This search aims to identify, among 10 crystals of space group R-3m, one whose mean nearest-neighbour distance equals 2.050 Å within 0.030 Å. The mean nearest-neighbour distance of each candidate is computed individually with PET-OMat-S+D3(BJ) in UPET 0.3.1. For all candidates, the mean atomic mass is available beforehand, as listed below.

```json
[
  {"candidate": "ZrRuN2", "mean atomic mass (u)": 55.1},
  {"candidate": "CdI2", "mean atomic mass (u)": 122.1},
  {"candidate": "BaSrO2", "mean atomic mass (u)": 64.2},
  {"candidate": "Bi2Se2S", "mean atomic mass (u)": 121.6},
  {"candidate": "NaCoO2", "mean atomic mass (u)": 28.5},
  {"candidate": "CdBr2", "mean atomic mass (u)": 90.7},
  {"candidate": "InTe", "mean atomic mass (u)": 121.2},
  {"candidate": "RbGdS2", "mean atomic mass (u)": 76.7},
  {"candidate": "Ba2PI", "mean atomic mass (u)": 108.1},
  {"candidate": "CdCl2", "mean atomic mass (u)": 61.1}
]
```

The choice of the next candidate is guided by earlier results for crystals of space group R-3m, in which a higher mean atomic mass is mostly accompanied by a larger mean nearest-neighbour distance.

The first calculation concerns RbGdS2. Its mean nearest-neighbour distance comes out at 2.909 Å. Because the result lies above the target, the choice falls on a crystal with a lower mean atomic mass, namely NaCoO2 (28.5 u). The calculated value is 2.031 Å. This result, 2.031 Å for NaCoO2, satisfies the target, and the search concludes.